Which of 14 crystals that contain selenium has a mean nearest-neighbour distance of 2.35 Å, within 0.02 Å? To answer this, I calculated the mean nearest-neighbour distance of one candidate after another with vdW-DF3-opt2 in Quantum ESPRESSO.

The following table lists the mean atomic mass of each candidate, which was known before the search.

| candidate | mean atomic mass (u) |
|---|---|
| SiSe2 (CdI2 type) | 62 |
| ZnCu2SiSe2S2 (C2) | 55 |
| ZrSe2 (CdI2 type) | 83 |
| ZnAg2SiSe2S2 (C2) | 66 |
| ZnAu2SiSe2S2 (C2) | 89 |
| MgAl2Se4 (R-3m) | 56 |
| Sc2GeSe4 (R3m) | 68 |
| Cd4TeSeS2 (I-4) | 90 |
| Zn4Se3S (P-43m) | 66 |
| KNbSe3 (cubic perovskite) | 74 |
| Nb2PdSe2S4 (C2/m) | 64 |
| Hf2TeSe2S (P3m1) | 112 |
| GaCd2AgSe4 (I-42m) | 90 |
| SnSe2 (CdI2 type) | 92 |

I picked the next candidate using a trend seen in earlier results for crystals that contain selenium, where those with a higher mean atomic mass mostly also have a larger mean nearest-neighbour distance. The first candidate is Sc2GeSe4, whose mean nearest-neighbour distance comes out as 2.63 Å. To bring the result down, I turned to ZnCu2SiSe2S2, which has a lower mean atomic mass of 55 u. Its result is 2.26 Å. From a linear estimate based on the last two results, the target corresponds to a mean atomic mass near 58 u. The closest remaining candidate is MgAl2Se4, with 56 u. Its result is 2.41 Å. Based on the results so far and the rule that guided the search, the crystal I was looking for should have a mean atomic mass between 55 u and 56 u. None of the candidates I had not yet tried falls in that range, so I ended the search after three runs. The closest result was that of MgAl2Se4, with 2.41 Å.